Which of 10 crystals of four elements has a formation energy of −1.011 eV/atom, within 0.040 eV/atom? The formation energy is calculated for one candidate at a time with PET-MAD-S 1.6+D3(BJ) in UPET. For each candidate, the mean atomic mass is known in advance, as listed below.

```
candidate	mean atomic mass (u)
SrPbAsI (Pmm2)	124.2
GaSbTeSe2 (R3m)	95.4
In6Sb2As3P (Pmm2)	99.0
Al6Sb3AsP2 (Cm)	55.3
Al2GaAsP2 (P3m1)	43.4
KAlAgF5 (Pmmm)	33.6
ZrSi4GeN8 (Pm)	27.7
WMo3Se2S6 (Pmm2)	68.5
Zr3SnSe6S2 (Pm)	77.5
Be3CdSeS3 (P3m1)	39.3
```

For crystals of four elements, previous results link the two properties. A higher mean atomic mass usually comes with a higher formation energy. This guides the choice. For SrPbAsI, the first candidate, the calculation yields −0.861 eV/atom. Too high a result points to a crystal with a lower mean atomic mass. The choice is GaSbTeSe2, with 95.4 u. It yields −0.306 eV/atom. For GaSbTeSe2, the value moved the wrong way. So the mean atomic mass does not decide the matter alone. The search proceeds. The next candidate, WMo3Se2S6, has a lower mean atomic mass of 68.5 u, since the last result was too high. It gives −0.973 eV/atom. This lies within the tolerance. This crystal is the one that was sought.